## Step by step: reaching a chosen volume per atom in CoNi3Pt2 (Cm) by changing the biaxial strain in the (100) plane

Using PBEsol in VASP 6.6.1, we calculate the volume per atom of CoNi3Pt2 (Cm) at several settings of the biaxial strain in the (100) plane, looking for the one that gives 12.26 Å³ within 0.01 Å³. Runs are available at 0, +0.8, +1.6 and +2.4 % and at no other settings.

Starting at 0 %, the calculation returns 12.18 Å³. It helps to recall that stretching a crystal usually gives it more volume. With the value too low, this points us toward +0.8 %, which gives 12.26 Å³. We are now close enough to the target of 12.26 Å³, and the search is complete after two runs.